# Finding the biaxial strain in the (0001) plane that gives GaAlN2 (P3m1) a chosen density

At which biaxial strain in the (0001) plane does the density of GaAlN2 (P3m1) reach 4.56 g/cm³, within 0.01 g/cm³? Calculations with PBE in VASP 6.6.1 answer this. Runs are possible at -1, 0, +1 and +2 %, and not at any setting in between.

At 0 %, the first run yields 4.63 g/cm³. Here the value is too high, and stretching a crystal usually lowers its density. This points to +1 % as the next setting, which yields 4.56 g/cm³. This meets the target of 4.56 g/cm³ within the tolerance, and no further runs are needed.